For AlBiO3 (cubic perovskite), the question is which pressure yields a mean nearest-neighbour distance of 2.0360 Å, within 0.0020 Å. The answer is sought through PBE calculations performed with the unnamed plane-wave code. Calculations are available only at the following settings: 0, 2.5, 5 and 10 GPa.

Starting at 0 GPa, the value obtained is 2.0541 Å.

At this stage the result is too high. It is known that pressure usually brings the atoms closer together. The search therefore moves to 5 GPa, where the value is 2.0368 Å.

The value is sufficiently close to the target of 2.0360 Å, and the search is complete after two runs.